This search asks at which biaxial strain in the (11-20) plane the band gap of La2SO2 (P-3m1) reaches 2.877 eV, within 0.010 eV. optB88-vdW calculations in CP2K answer it. A run is possible at -1.2, 0, +1.2 and +2.4 %, and at no setting in between or beyond.

At 0 %, the first calculation yields 2.967 eV. Since the value is too high and one run gives no direction, the next run goes to +2.4 %. It returns 2.770 eV. A linear estimate from the last two runs puts the target near +1.1 %. We run at +1.2 %, the closest setting available, and obtain 2.875 eV. The result is close enough to the target, and no further run is needed.